Our task is to find, among 12 crystals that contain manganese, a crystal whose longitudinal speed of sound is 5.069 km/s, within 0.080 km/s. Each candidate is calculated in turn with PET-OMat-S, using UPET 0.3.1.

We start from values of volume per atom that were already calculated for every candidate:

| candidate | structure | volume per atom (Å³) |
|---|---|---|
| Mn3Co | P4/mmm | 11.902 |
| MnFeNi6 | P4/mmm | 11.151 |
| Ti3TaMn4 | C2/m | 13.555 |
| Mn3ZnF8 | P-42m | 12.141 |
| CaMnFeP2 | I-4m2 | 14.713 |
| MnCo2Pt | Pmm2 | 12.772 |
| Mn2Co2N | P4/mmm | 10.661 |
| MnNi3Pt4 | P4mm | 13.666 |
| Ba2MnHgO4 | P4/mmm | 19.614 |
| Mn2Fe2N | Cmmm | 10.345 |
| MnFeB8 | C2/m | 7.302 |
| MnCoCu5Pd | Pmm2 | 12.405 |

A useful guide comes from earlier results for crystals that contain manganese. Those with a larger volume per atom mostly have a lower longitudinal speed of sound, so we pick candidates with this in mind.

Our first candidate, MnNi3Pt4, has a longitudinal speed of sound of 4.245 km/s.

The value lies below the target. Moving to a smaller volume per atom, we calculate MnCoCu5Pd, whose volume per atom is 12.405 Å³, and get 4.798 km/s.

A linear estimate from the last two results points to a volume per atom of about 11.787 Å³. Of those left, Mn3Co is nearest at 11.902 Å³. It gives 5.293 km/s.

This is too high, so we turn to a crystal with a larger volume per atom: Mn3ZnF8, whose volume per atom is 12.141 Å³. It gives 5.108 km/s.

This is the crystal we were looking for, and the search ends here after four runs.